For Ti2N (rutile), I want to know at which strain along [110] under uniaxial stress the volume per atom equals 12.335 Å³ to within 0.009 Å³. I run the unnamed code with r2SCAN at a series of settings to find out. I can only run calculations at the following settings: 0, +0.8, +1.6 and +2.4 %.

My first calculation was at +2.4 %. The result is 12.453 Å³. The value so far was too high. Since stretching a crystal usually gives it more volume, I moved to +1.6 %, on the side this points to, and obtained 12.391 Å³. The linear estimate from the last two runs is about +0.88 %. At +0.8 %, the nearest setting I can use, the result is 12.331 Å³. This meets the target within the tolerance, so I concluded the search after three runs.